Matching a target band gap among crystals of space group P-3 that contain oxygen

The band gap of 8 crystals of space group P-3 that contain oxygen is not yet known. One with 5.078 eV, within 0.070 eV, is wanted. They are calculated one at a time with PBE in CP2K. All calculations start from structures relaxed with PBEsol. The mean atomic mass of each candidate is already known:

| candidate | mean atomic mass (u) |
|---|---|
| Cs2Sn2Pb2O7 | 79.20 |
| Rb2Sn2Pb2O7 | 71.90 |
| Na2TeO3 | 36.93 |
| BaIn2Si2O8 | 42.39 |
| BaAl2Si2O8 | 28.88 |
| BaSc2Si2O8 | 31.65 |
| K2TeO3 | 42.30 |
| BaGa2Si2O8 | 35.46 |

In crystals of space group P-3 that contain oxygen, mean atomic mass and band gap mostly move in opposite directions, according to earlier results. So a higher mean atomic mass points to a smaller band gap. This guides the choice.

1. The search starts with Na2TeO3. The result is 3.187 eV.
2. Since this falls short of the target, the search moves to a lower mean atomic mass. BaAl2Si2O8 has 28.88 u and gives 5.112 eV.

This crystal meets the target of 5.078 eV. The search stops here.